At which strain along [1-100] under uniaxial stress does the volume per atom of ZrRuAs (P-62m) come to 16.28 Å³, within 0.01 Å³? We answer this with r2SCAN calculations in the unnamed plane-wave code. We can only run the calculation at -2, -1, 0, +1 and +2 %.

At +2 %, the first run gives 16.53 Å³. So far the result is too high. We know that stretching a crystal usually gives it more volume, and that points the search toward +1 %. The run with +1 % gave 16.47 Å³.

Drawing a straight line through the last two results puts the target at about -2.2 %. We run at -2 %, the closest setting available, and get 16.28 Å³. That is within the tolerance, so the search stops here.